Finding the biaxial strain in the (0001) plane that gives Al2GaIn2N5 (R3m) a chosen mean nearest-neighbour distance

Our goal: tune the biaxial strain in the (0001) plane until the mean nearest-neighbour distance of Al2GaIn2N5 (R3m) comes to 1.938 Å, to within 0.001 Å. Each run is a PBEsol calculation done in VASP. The settings we can run are -2.4, -1.2, 0, +1.2 and +2.4 %, and those are the only ones available to us.

The first run is at 0 %, and it gives 1.944 Å. The result is too high. It helps to recall that stretching a crystal usually moves its atoms apart. Following that, we try -2.4 %, which gives 1.930 Å. If we draw a straight line through the last two points, it hits the target near -1.0 %. So we run at -1.2 %, the closest available setting, and get 1.937 Å. That meets the target: at -1.2 % the value is 1.937 Å, close enough to 1.938 Å. It took three runs in total.